This search looks for the biaxial strain in the (0001) plane that brings the volume per atom of Ru9Re (P-6m2) to 13.00 Å³ (tolerance 0.02 Å³). Calculations use LDA in GPAW. The available settings are limited to -1, -0.5, 0, +0.5 and +1 %, and the answer must be sought among these.

Starting point 0 %, result 13.13 Å³. With the value too high and knowing that stretching a crystal usually gives it more volume, we step over to -0.5 %. That run gives 13.04 Å³. Good direction, too small a step. Going further to -1 % gives 12.94 Å³. So the available settings skip over the target: -1 % and -0.5 % are adjacent, their results straddle 13.00 Å³, and both are outside the tolerance. Closest is -0.5 % at 13.04 Å³. Linear interpolation between them suggests about -0.70 %.

For the record, every run described so far is listed below in the order it was done.

```json
[
  {"strain (%)": 0, "volume per atom (Å³)": 13.13},
  {"strain (%)": -0.5, "volume per atom (Å³)": 13.04},
  {"strain (%)": -1, "volume per atom (Å³)": 12.94}
]
```